**Finding the strain along [1-100] under uniaxial stress that gives Zn4Hg4Te5S3 (P3m1) a chosen volume per atom**

At which strain along [1-100] under uniaxial stress does the volume per atom of Zn4Hg4Te5S3 (P3m1) reach 27.970 Å³, within 0.020 Å³? We answer this with PET-MAD-S 1.6+D3(BJ) calculations in UPET. The setting must come from the list 0, +1.2, +2.4 and +3.6 %, as these are the only values at which a run is possible.

We begin at +1.2 % and obtain 27.928 Å³. The value so far is too low. Since stretching a crystal usually gives it more volume, the next run moves to +3.6 %, which gives 28.164 Å³.

The target lies between the results at +1.2 % and at +3.6 %, so we run next at +2.4 %, between the two. It gives 28.044 Å³. The settings +1.2 % and +2.4 % are neighbours, and the target 27.970 Å³ lies between their results, yet neither result falls within the tolerance. The closer of the two is +1.2 %, with 27.928 Å³. A straight line between the two results reaches the target at about +1.6 %.